This section follows a search for the share of Cs replaced by K that gives CsF (rock salt) a Poisson's ratio of 0.2926, within 0.0020, the Poisson's ratio being calculated with PBEsol in VASP 6.6.1. The calculations, however, can be carried out only at the settings 0, 25, 50, 75 and 100 %, and the answer must therefore be sought among these values.

Starting at 75 %, one obtains 0.2882. The result falls short of the target. With only one run it is not yet known which way the setting should change, so a second run follows at 25 %, and it yields 0.3081. The target thus lies between the results at 25 % and 75 %, so the next run is made at 50 %, between the two. It gives 0.2995. No available setting gives a result within the tolerance. The target 0.2926 falls between the results for the neighbouring settings 50 % and 75 %, yet both remain too far from it. Of these, 75 % comes closest, at 0.2882. Interpolating linearly between them, the target would be reached near 65 %.